The aim was to find the thickness of a film with (010) faces at which the surface energy of TiSi (Cmmm) reached 1.44 J/m², within 0.01 J/m². Each run was an LDA calculation in Quantum ESPRESSO 7.5. Runs were possible only at 4.1, 6.1, 8.1 and 10.2 Å.

At 4.1 Å, the first result was 1.36 J/m². Starting from an extreme setting gave a value that was too low. With every remaining setting on one side, 6.1 Å was tried next, and the result was 1.44 J/m². That value was close enough to 1.44 J/m², and the search stopped there, having taken two runs.